The goal is a maximum zone-centre phonon frequency without LO shift of 737.13 cm⁻¹, within 10.00 cm⁻¹. There are 14 crystals that contain yttrium to choose from, and each is calculated with MACE-MPA-0 in MACE only when needed. For every candidate, the mean atomic mass is already available:

```
candidate,mean atomic mass (u)
Y4ScInN6 (P-6m2),49.95
Y2ScAlO6 (I4/m),34.57
YNbO4 (Pmc2_1),40.97
YInN2 (P4/mmm),57.94
YAl3Ga2N6 (Cm),32.78
LaYCO (R3m),63.96
LaYTi2O6 (Fm-3m),41.95
Y2SO2 (P-3m1),48.37
Y2TiMnO6 (P4/mmm),37.66
LaY3B4O12 (R32),32.04
LuY3O6 (R3),53.77
LaYTi2O6 (I-42m),41.95
Y2AgO4 (I4/mmm),49.95
Y3C2I (P-3m1),69.61
```

Earlier results for crystals that contain yttrium show that those with a higher mean atomic mass mostly have a lower maximum zone-centre phonon frequency without LO shift, and this guides the choice.

As a first candidate, Y2AgO4 gives 663.71 cm⁻¹.

Too low. A lower mean atomic mass is needed, so Y2SO2 (48.37 u) is next, giving 410.34 cm⁻¹.

Against the rule of thumb, Y2SO2 takes the result further from the target. Clearly mean atomic mass is not the only factor, and the search continues. With the value below the target, LaY3B4O12 is chosen for its lower mean atomic mass of 32.04 u. It yields 1211.63 cm⁻¹.

The result is too high, so the search moves to a higher mean atomic mass. For LaYTi2O6 (Fm-3m), with 41.95 u, the value is 741.97 cm⁻¹.

The result for LaYTi2O6 (Fm-3m) is 741.97 cm⁻¹, which meets the target. That makes four runs in all.